For ZrTiN2 (R-3m) we ask which biaxial strain in the (0001) plane gives a Fermi velocity of 6.78 ×10⁵ m/s within 0.02 ×10⁵ m/s. The answer comes from a series of PBEsol calculations carried out in Quantum ESPRESSO. We can only run the calculation at the following settings: -1.6, -0.8, 0, +0.8 and +1.6 %.

We start at 0 % and obtain 6.92 ×10⁵ m/s.

Too high. With only one point we do not yet know which way to move, so we run at +0.8 % and get 6.77 ×10⁵ m/s.

With 6.77 ×10⁵ m/s at +0.8 %, we are within range of 6.78 ×10⁵ m/s, and the search ends after two runs.

Interpolated between the runs, exactly 6.78 ×10⁵ m/s corresponds to about +0.747 %.